The task is to find the pressure that brings the lattice parameter c of Si3GeC2 (C222) to 4.7030 Å within 0.0040 Å. I use r2SCAN in GPAW for each run. Runs are only possible at 0, 3, 6 and 9 GPa.

The first run, at 6 GPa, gives 4.7271 Å. 9 GPa is the next setting I try, because the value is too high and pressure usually shortens the lattice parameters. It yields 4.7016 Å. I am now within the tolerance of the target and stop after two runs. For exactly 4.7030 Å, interpolation between my runs gives about 8.84 GPa.